A target net spin moment per atom and where to find it among crystals that contain carbon

The goal is a net spin moment per atom of 1.4 μB, within 0.1 μB, found among 11 crystals that contain carbon. The net spin moment per atom of each candidate is calculated in turn with PBE+U in VASP. For reference, the table below gives the volume per atom of the candidates, taken from earlier calculations.

| candidate | structure | volume per atom (Å³) |
|---|---|---|
| Gd5Mn2C6 | R-3m | 15.4 |
| EuIr2C2 | Fddd | 14.7 |
| Ca5Mn4CO13 | Pm | 12.3 |
| VGeCO5 | P3_1 | 10.5 |
| Gd2CoC4 | Ibam | 13.5 |
| Eu2Fe17C3 | R-3m | 12.5 |
| Na2Fe2C2O7 | P-31c | 13.5 |
| Gd2Rh5C4 | Fmmm | 13.4 |
| Eu5Co2C6 | R-3m | 17.6 |
| Eu6Si5C2 | Pmmn | 24.6 |
| Eu3Pd7C2 | R-3m | 17.6 |

Among crystals that contain carbon, a larger volume per atom has mostly gone with a larger net spin moment per atom in earlier results. That guides the choice here.

We start with Eu2Fe17C3 and get 1.0 μB. That is too low, so next is a crystal with a larger volume per atom. This is Gd2CoC4, at 13.5 Å³, and it gives 2.1 μB. The linear estimate is a volume per atom of about 12.9 Å³. Gd2Rh5C4, whose volume per atom is 13.4 Å³, comes nearest and gives 1.4 μB. This is the one. No further candidates are needed.